Target: a shortest interatomic distance of 2.50 Å for Li2S (antifluorite), within 0.01 Å, reached by adjusting the biaxial strain in the plane normal to [001]. Each run is a PBE calculation in the unnamed code. Runs are restricted to the settings -3, -1.5, -0.5, 0 and +2 %.

First, 0 % is tried, giving 2.47 Å. The value so far is too low. Since stretching a crystal usually moves its atoms apart, +2 % was run next. It gave 2.50 Å. This is close enough to the target. The search was completed in two runs.